Finding a given refractive index among crystals that contain silicon

The refractive index of 13 crystals that contain silicon is calculated one by one with PBEsol (Quantum ESPRESSO 7.5) until one reaches 1.524 within 0.050.

Candidates with their band gap, as calculated before:

```
candidate    structure  band gap (eV)
Hf2TiSiO8        I-4m2            3.8
Li2TiSiO5       P4/nmm            3.4
SiO2            Pna2_1            5.7
Si2SnO6           C2/c            3.2
SiGe3C4          P-43m            1.7
HfSi5N8          F-43m            3.1
HfSiO4        I4_1/amd            5.5
Li2SiO3         Cmc2_1            5.2
ZrTiSi2O8           Pm            4.2
Zr3Si3N8            R3            2.4
Si3Ge2SnN8          C2            2.3
SiO2        P2_12_12_1            5.6
ZrSi3C4           Amm2            0.8
```

Among crystals that contain silicon, those with a larger band gap have mostly had a lower refractive index in earlier results, so the search uses band gap as a guide.

Run 1, Li2SiO3: refractive index 1.644. Above target, so larger band gap next: SiO2 (P2_12_12_1), band gap 5.6 eV, gives 1.504. Accepted as the crystal looked for. Total: two runs.